Here the question is which of 13 germanium-doped crystals that contain arsenic gives a substitution energy of 0.603 eV. A deviation of 0.060 eV is allowed. The substitution energy is calculated candidate by candidate, using LDA in VASP.

The table below shows the change in volume per atom for each candidate. These values come from earlier calculations.

\begin{tabular}{lrrr}
\hline
candidate & crystal structure & defect & change in volume (\%) \\
\hline
AlIn2Sb2As & Imm2 & Ge-doped, cell of 30 atoms & 0.618 \\
GaInSbAs & R3m & Ge-doped, cell of 28 atoms & -0.789 \\
Al4Ga2As5P & P3m1 & Ge-doped, cell of 36 atoms & 0.159 \\
AlGa4As3P2 & R3m & Ge-doped, cell of 30 atoms & 0.054 \\
AlB3As2P2 & R3m & Ge-doped, cell of 32 atoms & -0.794 \\
Ga3Sb2As & P3m1 & Ge-doped, +3\% biaxial strain in the (0001) plane, cell of 24 atoms & -0.876 \\
Al3As2P & Imm2 & Ge-doped, cell of 30 atoms & 1.010 \\
Hf2Ru2AsP & P-6 & Ge-doped, cell of 36 atoms & 0.090 \\
AlInSbAs & P3m1 & Ge-doped, cell of 36 atoms & -1.514 \\
BeSnAs2 & R3m & Ge-doped, cell of 28 atoms & -0.019 \\
Ga3AsPN & P3m1 & Ge-doped, cell of 24 atoms & 0.732 \\
LiAsO3 & R-3 & Ge-doped, cell of 40 atoms & 0.131 \\
Ga3As2N & P3m1 & Ge-doped, cell of 24 atoms & -0.233 \\
\hline
\end{tabular}

Earlier results for germanium-doped crystals that contain arsenic show a trend. Those with a larger change in volume per atom mostly have a higher substitution energy. This guides the choice. First comes Ge-doped Al3As2P. Its result is 2.166 eV. The result is above the target. A crystal with a smaller change in volume per atom is needed. Ge-doped Ga3Sb2As has a change in volume per atom of -0.876 %, and it gives 0.583 eV. The value lies within the tolerance. The crystal we wanted has been found.